The question is at which biaxial strain in the (001) plane the minimum direct gap of SiO2 (rutile) reaches 5.12 eV, within 0.02 eV. It is answered by calculations with PBEsol in Quantum ESPRESSO. At settings other than -0.8, 0, +0.8 and +1.6 %, no runs could be done.

The search begins at +0.8 %, where the result is 5.24 eV.

The value lies above the target. To establish the direction of change, a further run is made at -0.8 %, which yields 5.51 eV.

A straight line fitted through the two latest points meets the target near +1.51 %. The closest setting available, +1.6 %, yields 5.13 eV.

With this value the tolerance is met, and the search is complete.

The runs described above are listed below in the order in which they were carried out.

| strain (%) | minimum direct gap (eV) |
|---|---|
| 0.8 | 5.24 |
| -0.8 | 5.51 |
| 1.6 | 5.13 |